Search over biaxial strain in the (0001) plane for Al3Ir (P6_3/mmc). Target volume per atom: 15.20 Å³ ± 0.03 Å³. Method SevenNet-l3i5, program SevenNet. Runs are possible only at -4.5, -3, -1.5 and 0 %.

Starting at -1.5 %: 15.38 Å³. Current result: too high. Because stretching a crystal usually gives it more volume, -4.5 % is the setting to try next. The run gives 15.02 Å³. Drawing a line through the last two results gives about -3.0 %. At -3 % the result is 15.19 Å³. That meets the target of 15.20 Å³ within tolerance. Search closed after three runs.